## Searching crystals of space group Cm for a crystal with a target density

I wanted to find which of 14 crystals of space group Cm has a density of 6.14 g/cm³, within 0.08 g/cm³, calculating the density for one candidate at a time with PBE in CP2K.

I list the candidates with their mean atomic mass, which was available before the search.

```
candidate      mean atomic mass (u)
AlGaIn2N4                        48
Y2HfTiO7                         47
Ge7Sn                            78
AlGa2In2SbAs4                    82
PbSnS2                           98
Al5Ga3As7P                       56
Sc2AlGaO6                        28
Al2Ga6As7P                       64
ZrSi3Ge2C2                       43
Si7Ge3SnC5                       37
Ta5NbN3                         116
Y2VInO7                          41
VBiSe4                           96
Ga3B3AsN5                        32
```

For crystals of space group Cm, earlier results show that a higher mean atomic mass mostly goes with a higher density, and I choose the next candidate on that basis.

My first calculation was for Sc2AlGaO6. It gave 4.11 g/cm³.

Since the value falls short of the target, I took Y2HfTiO7, whose mean atomic mass is higher at 47 u. The result was 4.99 g/cm³.

Linear estimate: mean atomic mass of about 72 u. Nearest remaining candidate: Ge7Sn, 78 u. Result: 5.06 g/cm³.

The result is below the target. Next came VBiSe4, with a higher mean atomic mass of 96 u, which gave 6.01 g/cm³.

By a linear estimate from the last two results, the target corresponds to a mean atomic mass near 98 u. The closest candidate left is PbSnS2, at 98 u. It gave 6.17 g/cm³.

This is the crystal the search was meant to find, and no further candidates need checking.